LDA calculations in the unnamed plane-wave code are used to identify, among 10 crystals that contain oxygen, a crystal whose maximum zone-centre phonon frequency without LO shift equals 853.6 cm⁻¹ within 10.0 cm⁻¹. One candidate is calculated at a time. The following table lists the candidates together with their mean nearest-neighbour distance, taken from earlier calculations.

```
candidate      structure  mean nearest-neighbour distance (Å)
BaTiAl2O6            R32                                1.908
SrCaTi4Sn2O12     I4/mmm                                2.060
YBiTeO2             I4mm                                2.461
NaLiTaNbO6            R3                                1.958
PbO2              rutile                                2.146
K2TaNbO6          P4/mmm                                2.139
Sr2TiNbO6         P4/mmm                                2.116
CaSn2PbO6         P4/mmm                                2.161
P2SeO2            I4/mmm                                2.162
HfSnO4            P4/mmm                                2.175
```

Among crystals that contain oxygen, a lower maximum zone-centre phonon frequency without LO shift has mostly been found together with a larger mean nearest-neighbour distance in earlier work. The selection is guided accordingly. NaLiTaNbO6 is calculated first and gives 924.1 cm⁻¹. The value exceeds the target, so a candidate with a larger mean nearest-neighbour distance is chosen. For SrCaTi4Sn2O12 (2.060 Å), 854.0 cm⁻¹ is obtained. The target of 853.6 cm⁻¹ is thus met by this crystal, and no further candidates were examined.